# Finding a crystal with a wanted density among crystals that contain aluminium

In this example, the question is which of 13 crystals that contain aluminium has a density of 3.325 g/cm³, within 0.090 g/cm³. We calculate the density for one candidate at a time, using r2SCAN in VASP.

Before starting, here is the mean atomic mass of each candidate, which is already known.

```
candidate	mean atomic mass (u)
AlGaIn2As4 (Cm)	78.25
Al3Rh (Cu3Au type)	45.96
AlGa2SbAs2 (Cm)	73.01
AlAs (P4_2/mnm)	50.95
AlB2N3 (Cm)	15.10
Al3As2P (Cmc2_1)	43.63
AlGa3In2P6 (P3m1)	54.30
Al2InP3 (Imm2)	43.62
Al2GaIn2Sb3As2 (Pm)	86.85
Al3B3AsN5 (Amm2)	21.53
Al2InBN4 (P3m1)	29.45
MgAl3 (P6_3/mmc)	26.31
Al2GaSb3 (Cc)	81.49
```

Among crystals that contain aluminium, those with a higher mean atomic mass have mostly shown a higher density in earlier results. That rule guides the choice here. To start, we calculate Al2GaIn2Sb3As2 and obtain 5.010 g/cm³. Because the result is too high, we choose Al3Rh, whose mean atomic mass of 45.96 u is lower. Its result is 5.383 g/cm³. The result for Al3Rh moved away from the target, against the rule of thumb. So mean atomic mass is not all that counts, and the search continues. Because the result is too high, we choose Al3B3AsN5, whose mean atomic mass of 21.53 u is lower. Its result is 3.114 g/cm³. From the last two results, a linear estimate points to a mean atomic mass of roughly 23.80 u. We try MgAl3, whose mean atomic mass of 26.31 u is nearest, and obtain 2.537 g/cm³. Here MgAl3 breaks the rule of thumb, since its result lies further from the target. This shows that mean atomic mass is not everything, so we keep searching. Because the result is too low, we choose Al3As2P, whose mean atomic mass of 43.63 u is higher. Its result is 3.288 g/cm³. This is the crystal we were looking for, so the search is finished.